Search for the share of Ni replaced by Ir that gives NiSi2 (fluorite) the wanted entropy at 298 K

Here the question is at what share of Ni replaced by Ir the entropy at 298 K of NiSi2 (fluorite) comes to 25.1 J/(K·mol of atoms) within 0.2 J/(K·mol of atoms), and it is answered by PBEsol calculations run in Quantum ESPRESSO. Runs are restricted to 0, 25, 50 and 75 %.

The search begins at 25 %, where the result is 22.0 J/(K·mol of atoms). A second run at 75 % is needed, since the first value lies below the target and says nothing about the direction. It returns 25.1 J/(K·mol of atoms). With this value inside the tolerance, the search is complete.